At what pressure does the density of TaSbO5 (Cmcm) reach 4.890 g/cm³, within 0.020 g/cm³? We answer this with PBE calculations in Quantum ESPRESSO 7.5. Only 0, 1.5, 3, 4.5 and 6 GPa can be used as settings for the runs.

Starting at 4.5 GPa, we obtain 5.150 g/cm³.

The value so far is too high. Since pressure raises the density, the next run uses 1.5 GPa, which gives 4.924 g/cm³.

Since the last step did not go far enough, we went on to 0 GPa. It gives 4.826 g/cm³.

4.890 g/cm³ falls between the results for 0 GPa and 1.5 GPa, two adjacent settings, but neither result is within the tolerance, so no setting qualifies. The best is 1.5 GPa, with 4.924 g/cm³. A straight line between them meets the target at roughly 1.0 GPa.